We search 8 crystals of space group P-1 for one with a mean nearest-neighbour distance of 1.215 Å (to within 0.005 Å), calculating candidates one by one with rVV10 in the unnamed plane-wave code. The candidates and their known mean atomic mass are as follows.

```json
[
  {"candidate": "H3Se2C4NO", "mean atomic mass (u)": 21.7},
  {"candidate": "H2C11OF4", "mean atomic mass (u)": 12.6},
  {"candidate": "H3C4S2NO", "mean atomic mass (u)": 13.2},
  {"candidate": "PH5C4SO4", "mean atomic mass (u)": 12.0},
  {"candidate": "Te2H3C4NO", "mean atomic mass (u)": 30.6},
  {"candidate": "H5C4SNO4", "mean atomic mass (u)": 10.9},
  {"candidate": "AsH5C4SO4", "mean atomic mass (u)": 14.9},
  {"candidate": "H4C8N", "mean atomic mass (u)": 8.8}
]
```

Among crystals of space group P-1, a higher mean atomic mass has mostly gone with a larger mean nearest-neighbour distance in earlier results. We use this to pick candidates.

The first result, for H3C4S2NO, is 1.305 Å.

To bring the value down, the search moves to a lower mean atomic mass and takes H4C8N (8.8 u), which gives 1.178 Å.

By a linear estimate the target lies at a mean atomic mass of about 10.1 u. H5C4SNO4 (10.9 u) is the nearest candidate left and gives 1.217 Å.

This crystal is the one we were looking for, and the search ends here after three runs.